Here the aim is to find, among 9 crystals of space group I-4m2, one with a minimum direct gap of 2.495 eV, within 0.080 eV. The calculations use WC in SIESTA 5.4.2 and cover one candidate at a time.

Earlier calculations give the formation energy for every candidate. They are listed below.

<table>
<tr><th>candidate</th><th>formation energy (eV/atom)</th></tr>
<tr><td>Mg5Se4S</td><td>-1.306</td></tr>
<tr><td>MgZn2O3</td><td>-1.935</td></tr>
<tr><td>HfSi2SnO8</td><td>-2.758</td></tr>
<tr><td>Cd3TeS2</td><td>-0.511</td></tr>
<tr><td>MgZn2Se3</td><td>-0.818</td></tr>
<tr><td>Ga5AsP4</td><td>-0.379</td></tr>
<tr><td>MgCd2SeS2</td><td>-0.893</td></tr>
<tr><td>HfSi2GeO8</td><td>-2.621</td></tr>
<tr><td>Si2Ge3Sn</td><td>0.060</td></tr>
</table>

For crystals of space group I-4m2, a higher formation energy mostly goes with a smaller minimum direct gap. The search uses this as a guide.

The first calculation is for MgZn2Se3. Its minimum direct gap is 1.663 eV. This is too low. So the next candidate should have a lower formation energy. It is MgZn2O3, with a formation energy of -1.935 eV/atom. It gives 1.520 eV. For MgZn2O3, the value moved away from the target, against the rule. The formation energy alone does not decide the result. The search continues. A crystal with a lower formation energy is required, as the last value is too low. HfSi2SnO8, whose formation energy is -2.758 eV/atom, yields 2.493 eV. The value is close enough to 2.495 eV. This crystal is therefore the answer.